The task is to find, among 15 crystals of space group P-43m, a crystal with an elastic constant C12 of 45 GPa to within 3 GPa. Each candidate is calculated in turn with PET-OMAD-S in UPET 0.3.1. For each candidate, the mean nearest-neighbour distance has already been calculated, and these values are collected in the following table.

| candidate | mean nearest-neighbour distance (Å) |
|---|---|
| Ga4SbP3 | 2.409 |
| Al4SbP3 | 2.422 |
| GaIn3N4 | 2.042 |
| In7CuAu4 | 2.765 |
| Cd3HgSe4 | 2.637 |
| Mg3ZnSe4 | 2.500 |
| Na2Mg3Te4 | 2.874 |
| B4SbP3 | 2.014 |
| SiSn7 | 2.704 |
| Si5C3 | 1.988 |
| GaIn3Sb4 | 2.729 |
| AlB3N4 | 1.637 |
| Cu3SbTe4 | 2.694 |
| Ga4PN3 | 2.032 |
| Al3GaP4 | 2.364 |

Previous results for crystals of space group P-43m suggest that their elastic constant C12 mostly falls as the mean nearest-neighbour distance rises, being lower where the mean nearest-neighbour distance is larger. This relation guided which candidates were tried. The first calculation, for Cu3SbTe4, yields 41 GPa. This is too low, so a crystal with a smaller mean nearest-neighbour distance comes next: Cd3HgSe4, whose mean nearest-neighbour distance is 2.637 Å. It gives 46 GPa. With 46 GPa, Cd3HgSe4 meets the target of 45 GPa, and the search ends after two runs.